Selecting a crystal from crystals of two elements by its volume per atom

In this section I try to find which of 17 crystals of two elements has a volume per atom of 15.143 Å³ to within 0.600 Å³, calculating the volume per atom of one candidate after another with r2SCAN+D3(BJ) in the unnamed plane-wave code. The following table gives the mean atomic mass of each candidate, which was known before the search.

```
candidate    structure  mean atomic mass (u)
MgSe         rock salt                  51.6
AlP           wurtzite                  29.0
Zn2Al7           P-31m                  35.5
Si2Sn               Cm                  58.3
AgPd3           I4/mmm                 106.8
GaP        zinc blende                  50.3
InS               R-3m                  73.4
ZnSe       zinc blende                  72.2
SiSe2           C222_1                  62.0
GaP           wurtzite                  50.3
AuBr          P4_2/ncm                 138.4
ZnS             P6_3mc                  48.7
NbCl5           P2_1/c                  45.0
Y2O3              Pbcn                  45.2
BiI           P6_3/mmc                 167.9
GeF4              C2/c                  29.7
SiTe2        CdI2 type                  94.4
```

Earlier results for crystals of two elements show that those with a higher mean atomic mass mostly also have a larger volume per atom, and this trend was used to guide the choice of candidates.

The first candidate is MgSe, whose volume per atom comes out as 20.061 Å³. Because the last result is too high, GeF4 was taken next, as its mean atomic mass of 29.7 u is lower, and the calculation gives 13.935 Å³. A linear estimate from the last two results places the target near a mean atomic mass of 34.0 u. Among the candidates left, Zn2Al7 is closest at 35.5 u, and its result is 15.405 Å³. Since this result lies within the tolerance, this crystal is the one being looked for, and the search was complete after three runs.